The strain along [0001] under uniaxial stress at which the minimum direct gap of ScAlGaInO6 (R3) reaches 3.30 eV, within 0.01 eV, is determined from PBEsol calculations performed with VASP 6.6.1. The geometries used here were obtained from an earlier relaxation with LDA. Runs could be performed at -1.5, -0.75, 0, +0.75 and +1.5 % only.

An initial run at 0 % yields 3.33 eV. This exceeds the target, and with only one run available the direction of change is unknown. A run at -0.75 % gives 3.35 eV. As the value moved away from the target, the search is turned around, and the next run at +1.5 % yields 3.27 eV. From a straight line through the two most recent results, the target is expected at about +0.66 %. At +0.75 %, the nearest available setting, 3.30 eV is obtained. The target of 3.30 eV is thus met within the tolerance, and no further runs were required.